**Effect of pressure on the lattice parameter c of P4S5 (P2_1/m)**

Calculations with rev-vdW-DF2 in VASP 6.6.1 were run to find the pressure that brings the lattice parameter c of P4S5 (P2_1/m) to 6.37 Å, within 0.01 Å. Runs are restricted to 0, 1, 2 and 3 GPa, and no intermediate settings can be computed.

A first run at 0 GPa results in 6.56 Å.

So far the value is too high. Since pressure usually shortens the lattice parameters, the next setting lies on the side that corrects this, and 1 GPa gives 6.45 Å.

A straight line through the last two runs reaches the target at about 1.7 GPa. The nearest available setting is 2 GPa, which gives 6.37 Å.

Since the result falls within the tolerance of the target, the search ends.